## Finding the thickness of a film with (110) faces that gives Li2BrCl (P4/mmm) the mean nearest-neighbour distance we want

We run MACE 0.3.16 with MACE-MPA-0 on Li2BrCl (P4/mmm) and change the thickness of a film with (110) faces until the mean nearest-neighbour distance lands on 2.576 Å, within 0.002 Å. The settings we can actually compute are 5.3, 10.7, 16 and 21.4 Å, and that is the full list.

The first run, at 21.4 Å, gives 2.589 Å. Starting at an end of the range, we get a value that is too high. That leaves one direction to search in. 10.7 Å comes next and gives 2.558 Å. Now the target sits between the results at 10.7 Å and 21.4 Å, so we run 16 Å, which lies between them, and get 2.576 Å. We now hit 2.576 Å within the tolerance, which finishes the search after three runs.

Below, the runs appear in the order we made them, each one as described above.

```json
[
  {"thickness (Å)": 21.4, "mean nearest-neighbour distance (Å)": 2.589},
  {"thickness (Å)": 10.7, "mean nearest-neighbour distance (Å)": 2.558},
  {"thickness (Å)": 16, "mean nearest-neighbour distance (Å)": 2.576}
]
```